Using PBE in VASP, we search for the pressure at which the lattice parameter c of K2ZrMoO6 (P4/mmm) equals 8.175 Å to within 0.008 Å. Here the choice is limited: a run can be performed at 0, 2, 4, 6 and 8 GPa, and at no other setting.

Our first run is made at 0 GPa and returns 8.215 Å. So far the result is too high. Physics tells us that pressure usually shortens the lattice parameters, and following that hint we move to 2 GPa, where the value comes out at 8.171 Å.

Since this is within the tolerance of the target, the search ends at this point. Between the runs, interpolation puts the point of exactly 8.175 Å near 1.82 GPa.